Determination of the biaxial strain in the (001) plane yielding a specified in-plane stress for SiO2 (C222_1)

Calculations with Tersoff in LAMMPS were used to find the biaxial strain in the (001) plane at which SiO2 (C222_1) attains an in-plane stress of -1.686 GPa, within 0.300 GPa. Results can be obtained at -2.4, -1.2, +1.2 and +2.4 %, and at no other settings.

The first run, at -2.4 %, gave -3.318 GPa.

The result up to this point was too low. This, together with the fact that more stretching needs more tensile stress, led to -1.2 % being calculated next, and -1.693 GPa was obtained. The target of -1.686 GPa was thus met within the tolerance, and no further runs were made.